The band gap of crystals that contain magnesium and a search for a set value

There are 14 crystals that contain magnesium to choose from. We want one with a band gap of 0.91 eV, give or take 0.20 eV. We calculate one candidate at a time with LDA in SIESTA. The following table lists the mean atomic mass of the candidates, which is already known.

| candidate | structure | mean atomic mass (u) |
|---|---|---|
| BaMg2P2 | P-3m1 | 49.6 |
| MgBe3O4 | Pm | 14.4 |
| MgZn2TeSe2 | Cmc2_1 | 73.4 |
| MgGeO3 | R-3 | 29.0 |
| Mg2SnF6 | P-62m | 31.3 |
| LiMgPtSn | F-43m | 86.3 |
| MgZn3Cd3Se7 | R3m | 79.3 |
| Mg2ZnC3N6 | C2/m | 19.5 |
| Mg2PI | P3m1 | 51.6 |
| CaMg2BiP | P3m1 | 65.7 |
| MgAlGaO4 | Imma | 26.4 |
| MgGaInO4 | R3m | 39.0 |
| Mg4As2S | P3m1 | 39.9 |
| MgS | R3m | 28.2 |

For crystals that contain magnesium, earlier results show that the mean atomic mass and the band gap mostly move in opposite ways. So a higher mean atomic mass points to a smaller band gap. I chose candidates with this in mind. For MgGaInO4, the first candidate, we get 2.14 eV. The value is too high, so the next crystal needs a higher mean atomic mass. We try BaMg2P2 (49.6 u) and get 1.07 eV. This is within the tolerance of the target. So this is the crystal we were looking for.